CdCu2SiSe2S2 (Fmm2): choice of pressure for a target minimum direct gap

Question: which pressure brings the minimum direct gap of CdCu2SiSe2S2 (Fmm2) to 0.81 eV, within 0.01 eV? Method: PBEsol in GPAW. Only 0, 0.5, 1 and 2 GPa can be used as settings.

The search starts at 0 GPa. The result there is 0.71 eV. The search began at the end of the range. That first value was too low. So the remaining settings all lie on one side. Next comes 1 GPa, which gives 0.76 eV. A straight line through the last two runs reaches the target at about 2.00 GPa. The nearest available setting is 2 GPa. It gives 0.81 eV. The result meets the target within the tolerance. No further runs are needed.

The complete set of runs is tabulated here in sequence.

| pressure (GPa) | minimum direct gap (eV) |
|---|---|
| 0 | 0.71 |
| 1 | 0.76 |
| 2 | 0.81 |